# Matching a set volume per atom: survey of crystals that contain silicon

This memo sets out a search among 12 crystals that contain silicon for a volume per atom of 14.6 Å³ within 0.2 Å³, calculating one candidate at a time with PBE in VASP 6.6.1.

Known values of mean atomic mass for the candidates are as follows.

```
candidate    structure  mean atomic mass (u)
Hf2CoPd2Si4       Imm2                 82.34
TiVSi4            F222                 35.19
NbSi4SnC4         Imm2                 37.20
NdNiAuSi3        P-6m2                 80.69
Ge2SiN4            R3m                 32.77
Cr2MoSi6          C222                 40.94
HoCo2SiB          Cmcm                 64.34
LaNiSiGe          Pnma                 74.58
HoSc3V4Si4          Pm                 51.33
CoNiSiGe            Pm                 54.59
HfTiNb2Si4        Pmmm                 65.56
HfTiV2Si8           Cm                 46.08
```

In crystals that contain silicon, earlier calculations show the volume per atom tending to be larger when the mean atomic mass is higher. Candidates are chosen with this in mind. The first candidate is Ge2SiN4, with a volume per atom of 9.6 Å³. Next comes HoCo2SiB, chosen for its higher mean atomic mass of 64.34 u because the last result was too low, and it yields 13.4 Å³. From the last two results, a linear estimate puts the target at a mean atomic mass of roughly 74.31 u. Among those left, LaNiSiGe is nearest with 74.58 u. It yielded 19.0 Å³. The last two results, joined by a straight line, point to a mean atomic mass of about 66.53 u. HfTiNb2Si4, with 65.56 u, is the closest remaining candidate and gives 16.1 Å³. Outcome: no match found. The guiding rule, taken together with the results so far, places the mean atomic mass of the required crystal between 64.34 u and 65.56 u. No untried candidate lies in that interval. Closest result recorded: HoCo2SiB, with 13.4 Å³.